The question: at which biaxial strain in the (11-20) plane does the density of MgSiO3 (R-3) reach 3.66 g/cm³, within 0.02 g/cm³? Calculations with HSE06 in VASP 6.6.1 answer it. Runs are available only at -3, -1.5, 0, +1.5 and +3 %.

The first run, at 0 %, gives 3.82 g/cm³.

So far the value is too high. We know that stretching a crystal usually lowers its density. The search therefore moves to +1.5 %. The result is 3.74 g/cm³.

By a linear estimate, the target lies at about +3.0 %. The nearest setting available is +3 %, which yields 3.66 g/cm³.

That result is close enough to the target of 3.66 g/cm³. The search stops here.